# Finding the right pressure for a chosen mean nearest-neighbour distance in CoRh (P4/mmm)

At which pressure does the mean nearest-neighbour distance of CoRh (P4/mmm) reach 2.50 Å, give or take 0.01 Å? Calculations with PBE in Quantum ESPRESSO 7.5 can answer that. Results can be obtained for 0, 3, 6 and 12 GPa and nothing in between.

To begin with, a run at 6 GPa gives 2.52 Å.
Physics gives a clear hint here, since pressure usually brings the atoms closer together. As the value so far is too high, the next step is 12 GPa, which yields 2.50 Å.
That is within the tolerance, so the search ends here after two runs.